We look for a formation energy of −0.36 eV/atom, within 0.09 eV/atom, among 13 crystals that contain zirconium. Each candidate gets its own PBE calculation in VASP 6.6.1.

The mean nearest-neighbour distance of every candidate has been calculated before. These values appear in the table.

| candidate | structure | mean nearest-neighbour distance (Å) |
|---|---|---|
| Lu3ZrS4 | Pm-3m | 2.6762 |
| ZrHfAlAsTe2 | Pmm2 | 2.8322 |
| ZrHf4NbN6 | P3m1 | 2.2491 |
| ZrTi3B8 | P6/mmm | 1.9685 |
| Na2ZrAlBO6 | R3m | 1.7841 |
| ZrRuPb2O6 | P4mm | 2.1343 |
| ZrTaW2Si8 | C222 | 2.5386 |
| ZrHfSiGeS8 | I-4 | 2.2890 |
| Ba3Zr2HfO9 | Cmmm | 2.2815 |
| ZrHfC2 | P-6m2 | 2.3316 |
| ZrNbSiC | R3m | 2.3615 |
| Zr2Mo | Fmmm | 2.7151 |
| Zr3HfCu2 | P2/m | 2.8441 |

Earlier work on crystals that contain zirconium links mean nearest-neighbour distance to formation energy. A larger mean nearest-neighbour distance mostly comes with a higher formation energy. The choice of candidates follows this.

1. First comes ZrHf4NbN6. The calculated formation energy is −1.64 eV/atom.
2. The result is below the target, so we pick a crystal with a larger mean nearest-neighbour distance. This is Zr2Mo, with 2.7151 Å. It yields 0.07 eV/atom.
3. A linear estimate from the last two results points to a mean nearest-neighbour distance of about 2.5979 Å. The closest candidate left is ZrTaW2Si8, with 2.5386 Å. Its result is −0.34 eV/atom.

Its result meets the target of −0.36 eV/atom. This crystal is the answer.